Using CP2K with PBE, we determined which pressure brings the density of ScAuGe (P6_3mc) to 10.268 g/cm³, allowing a deviation of 0.060 g/cm³. Runs are available at 0, 5, 10 and 15 GPa and at no other settings.

We began at 0 GPa, which yields 9.173 g/cm³.

Because pressure raises the density, a result that is too low points towards 5 GPa. The calculation at that setting gives 9.598 g/cm³.

From the last two runs, a linear estimate puts the target at approximately 12.9 GPa. At 15 GPa, the closest available setting, the value is 10.296 g/cm³.

The target of 10.268 g/cm³ is met at 15 GPa, where the value is 10.296 g/cm³. This required three runs in total.